# Finding the share of N replaced by P that gives Ge2N2O (Cmc2_1) a set maximum gap near the Fermi level

At which share of N replaced by P does Ge2N2O (Cmc2_1) reach a maximum gap near the Fermi level of 3.123 eV, within 0.020 eV? EV93 calculations in VASP 6.6.1 answer this. The crystal structures were relaxed beforehand with HSE06. Runs can be made at 0, 4.17, 6.25 and 12.5 % only.

At 6.25 %: 3.086 eV. This is too low. To find the direction, a second run at 0 % gives 3.286 eV. A straight line through the last two runs reaches the target near 5.1 %. The nearest available setting, 4.17 %, gives 3.132 eV. The answer is 4.17 %, where the value is 3.132 eV, found in three runs.